This section asks what strain along [010] under uniaxial stress brings the density of Ta4NbWCN5 (Pm) to 12.859 g/cm³. A tolerance of 0.009 g/cm³ applies, and the calculations use PBE in VASP. Calculations are available only at 0, +0.75, +1.5 and +2.25 %.

The initial run is made at 0 % and gives 12.977 g/cm³.

Because stretching a crystal usually lowers its density, the search can respond to a value that is too high in a definite way. It continues with +0.75 %. That run gives 12.920 g/cm³.

A linear estimate based on the two most recent runs gives about +1.55 %. The nearest setting available is +1.5 %, and the result there is 12.863 g/cm³.

This meets the target of 12.859 g/cm³ within the tolerance. Three runs were needed in total.